**Which share of Th replaced by Sc brings ThAs (rock salt) to the wanted volume per atom**

I searched for the share of Th replaced by Sc at which the volume per atom of ThAs (rock salt) is 23.249 Å³, give or take 0.300 Å³, using PBEsol in the unnamed code. Runs are possible at 0, 25, 50, 75 and 100 % and at no setting in between.

First I tried 25 % and got 25.259 Å³. Since the value was too high and a single run gives no direction, I tried 50 % next and got 23.902 Å³. That went the right way but not far enough, so I went further, to 75 %. It gave 22.176 Å³. Neither of the adjacent settings 50 % and 75 % gets within the tolerance, although 23.249 Å³ lies between what they give. The best of them is 50 %, with 23.902 Å³. By linear interpolation the target would be reached at about 59 %, which is not one of the available settings.

I have put every run mentioned above into the table below, listed in the order they were carried out.

| share replaced (%) | volume per atom (Å³) |
|---|---|
| 25 | 25.259 |
| 50 | 23.902 |
| 75 | 22.176 |